# Screening crystals that contain platinum for a target volume per atom

The question here is which of 11 crystals that contain platinum has a volume per atom of 11.856 Å³, to within 0.200 Å³. I calculated the volume per atom of the candidates one after another with PET-OMat-S, using UPET. The table below gives the known mean atomic mass of every candidate.

| candidate | structure | mean atomic mass (u) |
|---|---|---|
| CoCuPt2 | P-6m2 | 128 |
| MnFeNi5Pt | Immm | 75 |
| Fe4Pt | I4/mmm | 84 |
| NiPtIr2Si4 | Amm2 | 94 |
| ScZrPt4 | F-43m | 153 |
| Fe3Co3Pt2 | P-4m2 | 92 |
| Ni4Pd3Pt4Si5 | Pm | 92 |
| LuCd2Pt | P4/mmm | 149 |
| Pt2Ir2Si3Ge | Pm | 116 |
| FeCoNi2Pt4 | Pmmm | 127 |
| PdPt | P4/mmm | 151 |

Within crystals that contain platinum, earlier calculations show that the volume per atom mostly rises together with the mean atomic mass, such that a higher mean atomic mass means a larger volume per atom. The search followed this trend.

The first candidate was NiPtIr2Si4, for which I obtained a volume per atom of 13.548 Å³.

That is too high. Moving to a lower mean atomic mass, I calculated MnFeNi5Pt, whose mean atomic mass is 75 u, and found 11.865 Å³.

The crystal thus meets the criterion, and the search was complete after two runs.